# A wanted bulk modulus and where to find it among crystals that contain bismuth

Our task is to find, among 13 crystals that contain bismuth, a crystal with a bulk modulus of 40.0 GPa, within 1.0 GPa. Each candidate is calculated in turn with PBE+D3(BJ), using GPAW 26.7.0. Before starting, we list the formation energy of each candidate, which is known from earlier calculations.

```
candidate  structure  formation energy (eV/atom)
Bi2Se3          R-3m                      −0.395
Bi2PICl2      Pmn2_1                      −0.602
BiSbBr6           C2                      −0.912
BiSe3         P4/mmm                       0.173
BiSbTe3          R3m                      −0.171
Be2BiI          P3m1                       0.254
BaLiBi         P-62m                      −0.825
Bi2S3           R-3m                      −0.482
BiTe            R-3m                      −0.092
Al2BiSb         P4mm                       0.083
BiTe           P-3m1                      −0.193
Tl2BiSb       P4/mmm                       0.020
BiAsTe2Se        R3m                      −0.162
```

Earlier results for crystals that contain bismuth show that those with a higher formation energy mostly have a higher bulk modulus, and this guides our choice among the candidates. Our first choice is Bi2S3, for which we obtain 37.7 GPa. As the last result is too low, we pick Bi2Se3, whose formation energy of −0.395 eV/atom is higher, and find 39.9 GPa. That falls within the tolerance, so the search ends here with this crystal after two runs.